Using VASP 6.6.1 and PBE, we search for the share of Ba replaced by Sr at which BaClF (P4/nmm) reaches a band gap of 5.746 eV within 0.030 eV. Calculations are available only at the following settings: 0, 25, 50, 75 and 100 %.

We begin at 50 % and obtain 5.678 eV. One run cannot show whether to increase or decrease the setting, and the value is too low. At 75 % we obtain 5.759 eV. This is within the tolerance, so the search ends.